## Finding the strain along [100] under uniaxial stress that gives B2SbAs (Cm) a target minimum direct gap

At which strain along [100] under uniaxial stress does the minimum direct gap of B2SbAs (Cm) come to 0.70 eV, within 0.01 eV? Calculations with r2SCAN-L in VASP answer the question. A run is possible at 0, +1, +2 and +3 %, and at no setting in between or beyond.

The first run, at +3 %, gives 0.59 eV. The search opens at the extreme setting, and the result falls short of the target. Settings on one side are all that is left, and the next run, at +2 %, yields 0.65 eV. The last two runs, joined by a straight line, point to about +1.2 %. The closest available setting, +1 %, gives 0.70 eV. This meets the target. The answer is +1 %, which gives 0.70 eV.